We seek, among 16 films with (11-20) faces, a crystal whose ionisation energy equals 4.67 eV to within 0.06 eV, calculating the ionisation energy of each candidate in turn with VASP using PBE. The table below lists the mean nearest-neighbour distance of each candidate, taken from earlier calculations.

| candidate | crystal structure | film | mean nearest-neighbour distance (Å) |
|---|---|---|---|
| Zn5SeS4(11-20) | R3m | 3.9 Å | 2.2824 |
| ZnCdHgSe3(11-20) | P3m1 | 8.6 Å | 2.5405 |
| GaBSb2(11-20) | R3m | 4.0 Å | 2.3283 |
| AlB2P3(11-20) | P3m1 | 6.8 Å | 2.0000 |
| BiSb(11-20) | R3m | 11.2 Å | 2.9308 |
| MgGaInO4(11-20) | R3m | 8.5 Å | 1.9759 |
| Si4GePb(11-20) | P3m1 | 8.1 Å | 2.4106 |
| MgCd2Te2Se(11-20) | P3m1 | 6.8 Å | 2.6897 |
| Sn2Pb3SeS4(11-20) | R3m | 4.2 Å | 2.6889 |
| ZrTe(11-20) | WC type | 7.6 Å | 2.8769 |
| NiSnAs2(11-20) | R3m | 6.0 Å | 2.3611 |
| AlGaPN(11-20) | R3m | 5.3 Å | 1.9890 |
| Pb2SeS(11-20) | P3m1 | 7.6 Å | 2.7669 |
| ScZnInO4(11-20) | R3m | 6.9 Å | 1.9978 |
| AlGaSbP(11-20) | R3m | 4.1 Å | 2.4003 |
| InCuTe2(11-20) | P3m1 | 6.6 Å | 2.6157 |

Among films with (11-20) faces, earlier results indicate that a larger mean nearest-neighbour distance mostly goes together with a lower ionisation energy, which served as a guide in selecting the next candidate. The search starts with Si4GePb(11-20), for which the calculation gives 4.78 eV. The value lies above the target, which points to a candidate whose mean nearest-neighbour distance is larger. For ZnCdHgSe3(11-20), with 2.5405 Å, the result is 5.61 eV. The value for ZnCdHgSe3(11-20) departs from the target rather than approaching it, a reminder that the mean nearest-neighbour distance is not the only factor involved. Because the last value is too high, ZrTe(11-20) is chosen next for its larger mean nearest-neighbour distance of 2.8769 Å, yielding 3.80 eV. The linear estimate points to a mean nearest-neighbour distance of about 2.7152 Å, and among the crystals still available MgCd2Te2Se(11-20), at 2.6897 Å, lies closest. It gives 5.54 eV. Drawing a straight line through the two most recent results places the target at a mean nearest-neighbour distance of roughly 2.7833 Å, which leads to Pb2SeS(11-20) (2.7669 Å) and a result of 4.67 eV. As this result meets the target within the tolerance, this crystal is the one being looked for, and the search was complete after five runs.